Selecting a crystal from crystals that contain arsenic by its mean nearest-neighbour distance

In this section I try to find which of 13 crystals that contain arsenic has a mean nearest-neighbour distance of 2.5980 Å to within 0.0200 Å, calculating the mean nearest-neighbour distance of one candidate after another with PBE in GPAW.

The mean atomic mass of every candidate is already known and is listed in the table below.

```
candidate     structure  mean atomic mass (u)
B4Sb2AsP           P3m1                  49.1
AlB2As3            Imm2                  45.6
TaAs            WC type                 127.9
In8Sb3As5            Pm                 103.7
Al2SbAs            Pmm2                  62.7
AlGa3Sb2As2        P3m1                  78.7
Mn2As            P4/nmm                  61.6
AlGaSbAs     I2_12_12_1                  73.3
Na2Re2AsP          P4mm                  87.4
Pd2PbAs2         P4/nmm                 114.0
K2CuAs             Cmcm                  54.2
Al2Ga2SbAs3        Cmm2                  67.5
Ga3In3SbAs5          Pm                  87.5
```

For crystals that contain arsenic, earlier results indicate that a higher mean atomic mass usually goes together with a larger mean nearest-neighbour distance. This helped in deciding which candidate to try. The first calculation was done for AlGaSbAs, and the result is 2.5471 Å. Since the result is too low, I chose a crystal with a higher mean atomic mass next, namely AlGa3Sb2As2 (78.7 u), and it gives 2.5508 Å. Because the last result is too low, Na2Re2AsP was taken next, as its mean atomic mass of 87.4 u is higher, and the calculation gives 2.6417 Å. Over three runs, no crystal with the desired properties turned up. According to the guiding rule and the values computed along the way, the mean atomic mass of the wanted crystal ought to lie between 78.7 u and 87.4 u, but none of the remaining candidates does. The nearest value we reached was Na2Re2AsP's, at 2.6417 Å.